Selection of a crystal with a required density from crystals that contain lithium

From a set of 15 crystals that contain lithium, a crystal with a density of 6.94 g/cm³ (tolerance 0.30 g/cm³) is sought. The calculations are carried out with LDA in VASP 6.6.1, for one candidate at a time. For all candidates, the mean atomic mass is available in advance, as shown below.

| candidate | structure | mean atomic mass (u) |
|---|---|---|
| LiF | P6_3/mmc | 13.0 |
| LiBi | P4/mmm | 108.0 |
| LiMg2 | R32 | 18.5 |
| Li3Sn | Fm-3m | 34.9 |
| LiMg5 | P-6m2 | 21.4 |
| Li5Pb3 | Im-3m | 82.0 |
| LiIn3 | Cu3Au type | 87.8 |
| Li2HfN2 | P-3m1 | 44.1 |
| LiPb | CsCl type | 107.1 |
| K3Li | Cu3Au type | 31.1 |
| LiZn | Fd-3m | 36.2 |
| Li3Zn | Cu3Au type | 21.5 |
| LiC | Immm | 9.5 |
| LiNbO3 | cubic perovskite | 29.6 |
| Li3Pb | Fm-3m | 57.0 |

Among crystals that contain lithium, earlier results indicate that a higher mean atomic mass mostly goes with a higher density. The choice of candidates follows this trend. The first candidate is LiF, whose density comes out as 2.48 g/cm³. Too low. The search turns to Li3Pb, whose mean atomic mass of 57.0 u is higher, and finds 5.50 g/cm³. From the last two results, a linear estimate suggests a mean atomic mass of about 78.0 u. The nearest candidate still available is Li5Pb3, with a mean atomic mass of 82.0 u. It returns 7.12 g/cm³. This is close enough to the target of 6.94 g/cm³, and the search concludes with this crystal after three runs.